The target was a minimum direct gap of 1.45 eV, within 0.01 eV, for CdTe (zinc blende), to be reached by choosing the pressure. The calculations were done with r2SCAN in VASP. Only 0, 1.5, 3 and 4.5 GPa were available as settings for the runs.

A first run was made at 0 GPa, giving 1.16 eV. Because the first run had already used an extreme setting and its value was too low, the search could only move in one direction. The next run used 1.5 GPa, which gave 1.27 eV. From the last two runs, a linear estimate placed the target near 4.0 GPa. The closest setting that could be used was 4.5 GPa, where the value was 1.45 eV. Since this lay within the tolerance, the search was complete.